This entry tracks a search over share of As replaced by P for RbCd4As3 (R-3m). The target is a mean nearest-neighbour distance of 2.7366 Å within 0.0020 Å, and each run uses PBE in VASP. Of all possible settings, only 0, 16.7, 50, 83.3 and 100 % can be used in a run.

At 83.3 %, the first calculation returns 2.7420 Å.

The value lies above the target. Since one run cannot tell which direction helps, a second is made at 50 %, with 2.7661 Å.

The last step moved away from the target, so the search turns to 100 % on the opposite side, with 2.7368 Å.

That is within tolerance, so the search stops here.

Below is the full list of runs, kept in the order in which they were done.

```json
[
  {"share replaced (%)": 83.3, "mean nearest-neighbour distance (Å)": 2.7420},
  {"share replaced (%)": 50, "mean nearest-neighbour distance (Å)": 2.7661},
  {"share replaced (%)": 100, "mean nearest-neighbour distance (Å)": 2.7368}
]
```